Searching crystals of space group P1 for a chosen formation energy

The search covers 12 crystals of space group P1, looking for one with a formation energy of −1.611 eV/atom, within 0.080 eV/atom. Each candidate is calculated separately with PBEsol in Quantum ESPRESSO.

We already have the mean atomic mass of each crystal, as listed here.

| candidate | mean atomic mass (u) |
|---|---|
| Al12BiSb2As3P6 | 49.45 |
| Y2AlGa3N6 | 41.50 |
| Ga12BiSb2As3P6 | 70.82 |
| Sc2GeTe2Se2 | 82.24 |
| Nb4AsP3O16 | 33.14 |
| Zr7HfO16 | 44.71 |
| PtSi3P2 | 56.88 |
| Mg2Ag4Ge2Te7S | 96.91 |
| Mg2Zn4CdSnO8 | 41.83 |
| In12BiSb2As3P6 | 93.37 |
| AlGa6InN8 | 42.01 |
| Y2Sc6AlGaN10 | 34.22 |

A pattern from earlier results for crystals of space group P1 helps here: those whose mean atomic mass is higher mostly have a formation energy that is higher.

Calculated first, Y2AlGa3N6 yields a formation energy of −1.081 eV/atom. The result is too high. Aiming lower, we pick a candidate with a lower mean atomic mass, namely Nb4AsP3O16 with 33.14 u, and obtain −2.154 eV/atom. A linear estimate from the last two results points to a mean atomic mass near 37.37 u. The closest remaining candidate is Y2Sc6AlGaN10, with 34.22 u, and its result is −1.689 eV/atom. This crystal meets the target, and the search stops here.